This search fixes the biaxial strain in the (001) plane for which Si4Ge5Pb (I-4m2) reaches a density of 4.85 g/cm³, give or take 0.01 g/cm³. Calculations: r2SCAN, the unnamed code. We can run the calculations only at -2, -1, 0, +1 and +2 %.

We begin with −2 %, which yields 5.04 g/cm³. The current value is too high. Because stretching a crystal usually lowers its density, the search continues with 0 % and gets 4.91 g/cm³.

Drawing a straight line through the last two points puts the target near +0.9 %. At +1 %, the nearest option, we obtain 4.85 g/cm³. The result falls within the tolerance, and the search ends.

Below, every run from this note appears in the order of execution.

| strain (%) | density (g/cm³) |
|---|---|
| −2 | 5.04 |
| 0 | 4.91 |
| 1 | 4.85 |